We looked among 9 films with (010) faces that contain cobalt for one whose net spin moment per atom came to 2.449 μB, within 0.100 μB, calculating one candidate after another with LDA in SIESTA 5.4.2. The structures used here had first been relaxed with PBE.

For each candidate, the density of states near the Fermi level was known from previous calculations. These values are collected in the following table.

| candidate | crystal structure | film | DOS within 0.2 eV of the Fermi level (states/eV per atom) |
|---|---|---|---|
| Fe6CoPd(010) | – | 8 Å, Pd at the surface | 1.0 |
| MnFe6Co(010) | – | 8 Å, Mn at the surface | 1.1 |
| Fe3Co(010) | – | 8 Å, Co at the surface | 1.0 |
| CoNiB(010) | Ima2 | 9.9 Å | 1.0 |
| CoPtSi2(010) | – | 7 Å, Co at the surface | 0.6 |
| Fe6CoCu(010) | – | 8 Å, Cu at the surface | 0.9 |
| Fe2CoPt(010) | Immm | 4.3 Å | 1.1 |
| Fe2CoNi(010) | Cm | 7.5 Å | 1.0 |
| Al6CoIr5(010) | Cmmm | 12.7 Å | 0.3 |

For films with (010) faces that contain cobalt, earlier results suggested that a higher density of states near the Fermi level usually meant a larger net spin moment per atom, so the search followed that lead. Fe6CoCu(010) was calculated first. Its net spin moment per atom came to 2.146 μB. That was too low, so the next candidate had a higher density of states near the Fermi level: Fe6CoPd(010), with 1.0 states/eV per atom. It gave 2.209 μB. Since the value was below the target, MnFe6Co(010) was tried next, with a higher density of states near the Fermi level of 1.1 states/eV per atom. The result was 2.472 μB. This crystal met the target, and the search ended there.